Choice of biaxial strain in the (001) plane for a required band gap in HfSnTe4 (I-4)

This memo tracks a search on HfSnTe4 (I-4). The biaxial strain in the (001) plane is varied until the band gap is 1.53 eV within 0.01 eV. All runs use PBE0@PBE in GPAW. All geometries come from a prior relaxation with PBE. Results can be obtained only for -2.4, -1.2, 0, +1.2 and +2.4 %.

Run 1 at 0 % gives 1.56 eV.

Too high. The direction is not yet known. A probe at +1.2 % gives 1.59 eV.

A straight line through the last two runs reaches the target at about -1.2 %. The nearest available setting is -1.2 %. It gives 1.52 eV.

The target was 1.53 eV. This result is within the tolerance, so the search stops.